We want the biaxial strain in the (0001) plane at which SnSe2 (CdI2 type) has a volume per atom of 24.53 Å³, with a tolerance of 0.01 Å³. Each run is an LDA calculation in CP2K. The available settings are -1.5, -1, -0.5 and 0 %. Values between them cannot be run.

At -0.5 %, the first run gives 24.62 Å³. At this point the result is too high. It is known that stretching a crystal usually gives it more volume. Applying this, the next setting is -1 %, and the run gives 24.53 Å³. The result meets the target of 24.53 Å³ within the tolerance. The search stops here.